This entry documents a search for the biaxial strain in the (0001) plane at which Mg2SiGeO6 (R3) attains a band gap of 4.542 eV (tolerance 0.020 eV), using PBEsol in Quantum ESPRESSO. Results exist for the settings -0.5, 0, +0.5 and +1 % only. Intermediate settings were not computed.

At 0 %, the initial calculation yields 4.666 eV. The value is higher than required. A second run, at +0.5 %, is needed to see which way it changes, and it gives 4.547 eV. The result is close enough to 4.542 eV, so no further runs are needed. The search took two runs.